At which shear strain between [1-100] and [11-20] does the mean nearest-neighbour distance of Al (P6_3/mmc) come to 2.8204 Å, within 0.0010 Å? This question is addressed by PET-MAD-S 1.6 calculations performed with UPET 0.3.1. Runs are available exclusively at 0, +0.75, +1.5 and +2.25 %, and no intermediate settings were examined.

At +1.5 %, the first run returns 2.8021 Å. With the result too low and only one point available, the trend cannot be inferred, so we also calculate at +0.75 %, obtaining 2.8112 Å. A linear estimate from the two latest runs gives approximately −0.01 %. Running at the nearest available setting, 0 %, yields 2.8199 Å. The result agrees with 2.8204 Å to within the tolerance, so the search ends here, after three runs in total.